At what pressure does KI (rock salt) reach a lattice parameter a of 6.72 Å, to within 0.02 Å? To find out, we run PET-OMAD-S calculations in UPET 0.3.1 at several settings. The set of settings that can be run is fixed to 0, 1, 2, 3 and 4 GPa.

The first run, at 4 GPa, gives 6.54 Å. The result so far is too low. Since pressure usually shortens the lattice parameters, the next run moves to 2 GPa, which gives 6.71 Å. Since the value is within the tolerance, the workflow stops at this point.